For CsPbBr3 (cubic perovskite), the question is which share of Br replaced by Cl gives a density of 4.18 g/cm³, within 0.03 g/cm³. Calculations with PBEsol, run in VASP, are used to answer it. For this question, results exist at 0, 33.3, 50, 83.3 and 100 % only.

The first run, at 0 %, gives 4.76 g/cm³. The search began at one boundary of the settings, where the value proved too high. Moving to the only side left, it tries 50 % and finds 4.50 g/cm³. The direction was right but the step too short. A run further on, at 83.3 %, gives 4.30 g/cm³. The value came closer to the target but did not reach it, so the next run is at 100 %, further along. The result is 4.19 g/cm³. This meets the target within the tolerance, and the search stops after four runs.